The strain along [0001] under uniaxial stress needed for a set minimum direct gap of CaZn2P2 (P-3m1)

For CaZn2P2 (P-3m1), find the strain along [0001] under uniaxial stress that gives a minimum direct gap of 1.693 eV, within 0.020 eV. Method HSE06@PBE, program GPAW. All structures had been relaxed with PBEsol before these calculations. Only -3, -2, -1 and 0 % are available as settings.

Run 1, at -3 %, gives 1.577 eV. With the first run at an end of the range and its value too low, only one direction is left. Running -2 % gives 1.703 eV. This lies within tolerance. No further runs are needed. By interpolation between runs, 1.693 eV itself lies at about -2.08 %.